### Selection by density among crystals that contain cobalt

The density of 15 crystals that contain cobalt is calculated one candidate at a time, with PBEsol in GPAW, until one comes within 0.200 g/cm³ of 5.963 g/cm³.

The following table gives the known mean atomic mass of every candidate.

```
candidate  structure  mean atomic mass (u)
TiTaCo6       P4/mmm                  72.8
Al3CoCu         P3m1                  40.7
Al2Co5Cu        P3m1                  51.5
Zr7Co6          R-3m                  76.3
ZrHfCo4        F-43m                  84.2
LuCo4B        P6/mmm                  70.3
NbMnAlCo       F-43m                  58.4
ZnCo5O8        F-43m                  34.9
BaCoPF        P4/nmm                  61.6
Ga6CoCu        P-6m2                  67.6
CoSbO4          Imma                  40.8
Al3CoNiCu       Amm2                  43.7
CoNiRu2        P-6m2                  79.9
Co2BiP         P-6m2                  89.5
CdCoSe2          R3m                  82.3
```

For crystals that contain cobalt, a higher mean atomic mass has in earlier results usually been accompanied by a higher density. The next candidate was selected accordingly.

The search begins with Ga6CoCu, which gives 7.307 g/cm³. To lower the result, a candidate with a lower mean atomic mass is selected: NbMnAlCo (58.4 u), giving 7.606 g/cm³. For NbMnAlCo, the value departs from the target against the expected trend. This shows that other factors besides the mean atomic mass play a part. The search continues. To lower the result, a candidate with a lower mean atomic mass is selected: Al3CoNiCu (43.7 u), giving 6.051 g/cm³. This crystal is therefore the one sought.